Finding the biaxial strain in the (111) plane that gives AlNi (CsCl type) a target strain normal to the plane

You vary the biaxial strain in the (111) plane for AlNi (CsCl type) until its strain normal to the plane comes to 0.744 % within 0.070 %. The calculations run in GPAW 26.7.0 with PBE. You can run the calculation only at -1.5, -0.75, +0.75 and +1.5 %.

You start at +0.75 % and obtain −0.357 %. The current value is too low. From physics we know that a crystal that is stretched in a plane usually gets thinner across it, so −0.75 % is the sensible next choice. It yields 0.376 %. A straight line through the two latest points meets the target at roughly −1.50 %. At −1.5 %, the nearest setting, the result is 0.782 %. This lies within the tolerance, so the search stops.